Search for a target electron affinity among films that contain oxygen

Calculations with PBEsol in CP2K were used to find which of 13 films that contain oxygen has an electron affinity of 4.29 eV, within 0.10 eV. We calculated one candidate at a time. Structural relaxation was carried out earlier with a separate method, r2SCAN. The following table reports, for each candidate, the band gap obtained in earlier calculations.

| candidate | crystal structure | film | band gap (eV) |
|---|---|---|---|
| Sr2HfSiO6(110) | Fm-3m | 5.5 Å | 1.565 |
| LiSbO3(11-20) | R-3 | 10.4 Å | 2.153 |
| Li5AlO4(010) | Pmmn | 9.6 Å | 3.254 |
| AuO(001) | C2/c | 5.1 Å | 0.204 |
| ZrHf3O8(100) | Cmmm | 10.3 Å | 2.714 |
| LiHC2O2(010) | P-1 | 14.1 Å | 2.956 |
| RbSrCO3F(11-20) | P-6m2 | 13.2 Å | 3.633 |
| ScNbO4(001) | P2/c | 10.1 Å | 3.028 |
| NbAlO4(001) | C2/m | 6.2 Å | 3.629 |
| TaNbO5(010) | P2_1/m | 9.6 Å | 1.940 |
| Sc2HfGeO7(010) | Cm | 4.4 Å | 3.305 |
| SrZrO3(001) | Pnma | 8.6 Å | 3.550 |
| Li2SiO3(110) | Cmc2_1 | 9.3 Å | 4.290 |

The search is guided by a trend seen in earlier results for films that contain oxygen. In these, a larger band gap is mostly accompanied by a smaller electron affinity.

We started with LiHC2O2(010), which gave 3.30 eV. The value was too low. The next candidate, LiSbO3(11-20), has a smaller band gap of 2.153 eV, and it gave 5.30 eV. Drawing a straight line through the last two results gives a band gap of about 2.559 eV for the target. We chose ZrHf3O8(100), at 2.714 eV, and obtained 4.35 eV. It is therefore the crystal that was looked for. The search required three runs.